Which of the crystals of the CdI2 type has the wanted minimum optical phonon frequency

Goal: find among 9 crystals of the CdI2 type one with a minimum optical phonon frequency of 98.4 cm⁻¹ within 5.0 cm⁻¹. Candidates are calculated one after another using rVV10 in VASP 6.6.1. The mean nearest-neighbour distance of each candidate is known from earlier calculations. The table below lists them.

| candidate | mean nearest-neighbour distance (Å) |
|---|---|
| HfSe2 | 2.7074 |
| HfTe2 | 2.9231 |
| HfS2 | 2.5674 |
| TiTe2 | 2.8044 |
| SiS2 | 2.3380 |
| SnS2 | 2.6237 |
| PtS2 | 2.4343 |
| IrTe2 | 2.7144 |
| ZrTe2 | 2.9421 |

Earlier results for crystals of the CdI2 type show a trend. Those with a larger mean nearest-neighbour distance mostly have a lower minimum optical phonon frequency. This guides the choice of the next candidate.

Candidate 1 is HfS2. The calculated minimum optical phonon frequency is 137.4 cm⁻¹.

The value is too high, so the search moves to a larger mean nearest-neighbour distance. IrTe2 has 2.7144 Å, and its result is 109.6 cm⁻¹.

Linear estimate from the last two results: mean nearest-neighbour distance of about 2.7736 Å. Nearest remaining candidate: TiTe2, 2.8044 Å. Result: 94.2 cm⁻¹.

The target was 98.4 cm⁻¹. This crystal meets it. No further candidates are needed.